Adjusting biaxial strain in the (001) plane to reach a target band gap in SiGe2SnO8 (C2/m)

At which biaxial strain in the (001) plane does the band gap of SiGe2SnO8 (C2/m) come to 2.86 eV, to within 0.02 eV? This question is addressed through r2SCAN calculations carried out in VASP 6.6.1. Only the settings -1, -0.5, 0, +0.5 and +1 % are open to calculation in the present work.

The initial run was made at 0 % and produced 2.69 eV.
The value falls short of the target, but from one run it cannot be told which way to go. A second calculation at −1 % was carried out for this reason and yielded 2.87 eV.
This value agrees with the target of 2.86 eV within the tolerance, and the search ends here.
If the runs are interpolated, 2.86 eV exactly is expected at approximately −0.944 %.